The aim is to find which of 9 crystals of space group P-3m1 has a net spin moment per atom of 0.418 μB, within 0.060 μB. The net spin moment per atom is calculated for one candidate at a time, with PBEsol in VASP.

The table below lists the density of states near the Fermi level for each candidate. The values come from earlier calculations.

```
candidate  DOS within 0.2 eV of the Fermi level (states/eV per atom)
LaYFe2O6                                                        0.50
CrPtTe4                                                         0.30
Na2MnN2                                                         0.37
BaMn2P2                                                         0.73
Mn2CoO3                                                         0.68
Fe5Pt                                                           1.13
FeCo2                                                           1.08
SrMn2P2                                                         0.68
CaMn2P2                                                         0.67
```

The choice of candidates rests on earlier results for crystals of space group P-3m1. In these, the net spin moment per atom is mostly larger where the density of states near the Fermi level is higher.

The search starts with SrMn2P2, which gives 0.707 μB. Since the result lies above the target, a crystal with a lower density of states near the Fermi level is taken next: LaYFe2O6, at 0.50 states/eV per atom, which gives 0.809 μB. The result for LaYFe2O6 moved away from the target, against the rule of thumb. The density of states near the Fermi level is therefore not all that counts. Since the result is too high, Na2MnN2 is chosen next for its lower density of states near the Fermi level of 0.37 states/eV per atom. It yields 0.478 μB. This value is within the tolerance. The search thus ends after three runs with this crystal.